Among 8 crystals of space group P4/mmm, a crystal with an effective electron mass of 0.45 mₑ, within 0.01 mₑ, is sought. Candidates are calculated one after another with revPBE, using FLEUR. The crystal structures had been relaxed with PBEsol beforehand.

Earlier calculations provide the band gap for every candidate. These values are given in the following table.

| candidate | band gap (eV) |
|---|---|
| Rb2NaAuO | 0.70 |
| CsNaF2 | 4.31 |
| Al2GaInN4 | 1.30 |
| CsAgF2 | 1.64 |
| CeHfO4 | 1.98 |
| Ca2TeS | 1.76 |
| CsRbF2 | 5.61 |
| CsKF2 | 5.47 |

In earlier results for crystals of space group P4/mmm, the effective electron masses and band gaps mostly rise together: a larger band gap goes with a larger effective electron mass. The search draws on this.

The first calculation concerns Al2GaInN4. Its effective electron mass comes out at 0.27 mₑ.

As the value is too low, a candidate with a larger band gap is selected, namely CsAgF2, with 1.64 eV. Its result is 0.45 mₑ.

This satisfies the tolerance, so the crystal is the one sought. The search required two runs in total.